A band gap of 0.55 eV, within 0.10 eV, is to be found among 11 crystals that contain boron. Calculations with LDA in Quantum ESPRESSO are carried out for one candidate at a time. Relaxation of the crystal structures had been carried out with rev-vdW-DF2 before the present calculations were made.

For all candidates the mean atomic mass is known in advance. The values are given in the following table.

```json
[
  {"candidate": "AlB2Sb3", "structure": "Cmcm", "mean atomic mass (u)": 69},
  {"candidate": "AlBCO", "structure": "P3m1", "mean atomic mass (u)": 16},
  {"candidate": "BN", "structure": "Fmm2", "mean atomic mass (u)": 12},
  {"candidate": "B2PN", "structure": "P-6m2", "mean atomic mass (u)": 17},
  {"candidate": "InBP2", "structure": "P-6m2", "mean atomic mass (u)": 47},
  {"candidate": "AlB2N3", "structure": "Cm", "mean atomic mass (u)": 15},
  {"candidate": "B8SbN7", "structure": "Fmm2", "mean atomic mass (u)": 19},
  {"candidate": "FeBN2", "structure": "P-3m1", "mean atomic mass (u)": 24},
  {"candidate": "Ga2InBN4", "structure": "P3m1", "mean atomic mass (u)": 40},
  {"candidate": "Al4B2P3N3", "structure": "P3m1", "mean atomic mass (u)": 22},
  {"candidate": "BSbN2", "structure": "Amm2", "mean atomic mass (u)": 40}
]
```

For crystals that contain boron, a higher mean atomic mass has mostly been found to go with a smaller band gap in earlier results, and the choice of the next candidate is guided accordingly.

1. For the first candidate, AlBCO, the calculation gives 1.17 eV.
2. To lower the result, a crystal with a higher mean atomic mass is required, and FeBN2, with 24 u, is selected. It gives 0.00 eV.
3. A straight line through the last two points meets the target at a mean atomic mass of about 20 u. The candidate nearest to this among those left is B8SbN7 (19 u), which gives 0.60 eV.

Since this value lies within the tolerance, the crystal is identified as the one that was sought, three runs having been made in all.